To determine which of 11 crystals of space group P-6m2 has an elastic constant C11 of 103 GPa (tolerance 5 GPa), successive PBE+D3(BJ) calculations were performed in VASP, one candidate at a time.

Values of volume per atom for each candidate, taken from earlier calculations, are listed below.

| candidate | volume per atom (Å³) |
|---|---|
| WMoSe2S2 | 18.504 |
| MoTeSe | 21.821 |
| WMoTe2Se2 | 21.910 |
| ReTeS | 20.189 |
| ZrMoS4 | 19.322 |
| Ga2SeS | 22.846 |
| AlInTe2 | 32.644 |
| InBSbN | 19.171 |
| TiMoS4 | 17.730 |
| ZrWS4 | 19.337 |
| Al2SeS | 22.885 |

The selection relied on a trend seen in earlier results for crystals of space group P-6m2, in which a larger volume per atom usually accompanies a lower elastic constant C11.

We began with TiMoS4, for which the elastic constant C11 was calculated to be 188 GPa.

The result lies above the target. The next candidate, Al2SeS, has a larger volume per atom (22.885 Å³) and gave 102 GPa.

This crystal thus satisfies the target of 103 GPa and concludes the search.